A crystal with a chosen substitution energy among iodine-doped crystals

Which of 12 iodine-doped crystals has a substitution energy of 1.18 eV, within 0.05 eV? The substitution energy is calculated for one candidate at a time with r2SCAN+D3(BJ) in the unnamed plane-wave code.

Known from earlier work, the change in volume per atom of each candidate is shown below.

\begin{tabular}{lrrr}
\hline
candidate & crystal structure & defect & change in volume (\%) \\
\hline
Hf2TeSeS2 & P3m1 & I-doped, cell of 24 atoms & -0.35 \\
BiSb3Te6 & P1 & I-doped, cell of 30 atoms & 0.87 \\
Bi2Te2S & R-3m & I-doped, cell of 35 atoms & 1.32 \\
NbW2Se2S4 & Cm & I-doped, cell of 27 atoms & 3.97 \\
Ta2Se3S & P3m1 & I-doped, cell of 24 atoms & 2.43 \\
TaPt3Se4S4 & P3m1 & I-doped, cell of 36 atoms & 2.12 \\
HfTe2 & CdI2 type & I-doped, cell of 27 atoms & 0.36 \\
Hf4TaTe4S6 & P-3m1 & I-doped, cell of 60 atoms & -0.02 \\
HfSnSe2S2 & P3m1 & I-doped, cell of 24 atoms & 2.93 \\
MoS2 & R3m & I-doped, cell of 48 atoms & 2.36 \\
Hf2PtS6 & P-3m1 & I-doped, cell of 36 atoms & 2.11 \\
Bi3Se4 & R-3m & I-doped, cell of 28 atoms & 2.07 \\
\hline
\end{tabular}

For iodine-doped crystals, previous calculations show a trend: the change in volume per atom and the substitution energy mostly rise together. A larger change in volume per atom therefore suggests a higher substitution energy.

We begin with I-doped TaPt3Se4S4. Its substitution energy comes out as 0.57 eV. The result is below the target. We turn to I-doped HfSnSe2S2, whose change in volume per atom is larger at 2.93 %, and obtain 1.07 eV. This is too low, so a crystal with a larger change in volume per atom is next: I-doped NbW2Se2S4, with 3.97 %. It gives 1.16 eV. Its value matches the target of 1.18 eV within the tolerance, so this is the crystal the search looked for.